## Screening of crystals of space group C2/m for a chosen value of the density

Using VASP at the PBE level, I search 9 crystals of space group C2/m for a density of 7.25 g/cm³, with a tolerance of 0.10 g/cm³, calculating one candidate at a time. The following table lists the mean atomic mass of all candidates, which is known beforehand.

\begin{tabular}{lr}
\hline
candidate & mean atomic mass (u) \\
\hline
Al2Cu3 & 48.9 \\
MgPtSe2 & 94.3 \\
Ta2Cu2O7 & 54.6 \\
Zr3CN2 & 52.3 \\
Li3Zn2SbO6 & 30.8 \\
Ba2SnPbO6 & 69.7 \\
MnCdO2 & 49.8 \\
MgSnC2N4 & 27.9 \\
Cr2CuS4 & 42.3 \\
\hline
\end{tabular}

Since earlier results for crystals of space group C2/m mostly pair a higher mean atomic mass with a higher density, I use the mean atomic mass to pick which candidate to try.

A first calculation for Li3Zn2SbO6 yields 5.10 g/cm³. Since the value is too low, the next candidate should have a higher mean atomic mass. I take Ta2Cu2O7 (54.6 u), which yields 4.90 g/cm³. Contrary to the rule of thumb, Ta2Cu2O7 lies further from the target, which shows that the mean atomic mass alone does not decide the outcome. Since the value is too low, the next candidate should have a higher mean atomic mass. I take MgPtSe2 (94.3 u), which yields 7.23 g/cm³. I therefore take this crystal as the one I was looking for, since its result meets the target within the tolerance. In total I made three runs.